### AlNi (CsCl type): locating the pressure that yields a chosen mean nearest-neighbour distance

The question is at which pressure the mean nearest-neighbour distance of AlNi (CsCl type) reaches 2.4947 Å, within 0.0020 Å. Calculations with PBE in Quantum ESPRESSO 7.5 are used to answer it. Calculations could be carried out only at the following settings: 0, 2, 4 and 8 GPa.

Starting at 0 GPa, the calculation yielded 2.5061 Å. Given that pressure usually brings the atoms closer together, a value that is too high indicates on which side the next setting should lie. Accordingly, 4 GPa was chosen and gave 2.4861 Å.

A linear estimate from the last two results places the target near 2.3 GPa. The run at 2 GPa, the closest setting available, gave 2.4955 Å. This result falls within the accepted tolerance around the target of 2.4947 Å. No further setting was tested.